We search 14 crystals of two elements for a minimum direct gap of 3.972 eV, allowing a deviation of 0.200 eV. The calculations, one candidate at a time, use AM05 in Elk. Before these calculations, all structures were relaxed with a different method, PBE. Below you find the mean atomic mass of each candidate, taken as known before the search starts.

| candidate | structure | mean atomic mass (u) |
|---|---|---|
| SrH2 | Pnma | 29.9 |
| HgTe | P3_221 | 164.1 |
| HfC | P6_3mc | 95.3 |
| ZrO2 | P4_2/nmc | 41.1 |
| NaBr | rock salt | 51.4 |
| ZnTe | wurtzite | 96.5 |
| CdTe | zinc blende | 120.0 |
| In2O3 | P-3m1 | 55.5 |
| RbF | rock salt | 52.2 |
| ZrS2 | P4_2/nmc | 51.8 |
| LiF | rock salt | 13.0 |
| SnC | P6_3mc | 65.4 |
| SiC | zinc blende | 20.0 |
| ScN | P6_3/mmc | 29.5 |

Earlier results for crystals of two elements show that those with a higher mean atomic mass mostly have a smaller minimum direct gap, and we use this to guide the choice of candidates.

1. We begin the search with ZnTe, obtaining a minimum direct gap of 1.071 eV.
2. Because the value is below the target, we look for a lower mean atomic mass and take NaBr (51.4 u). Its result is 4.085 eV.

The search among the crystals is complete, since this one meets the target of 3.972 eV.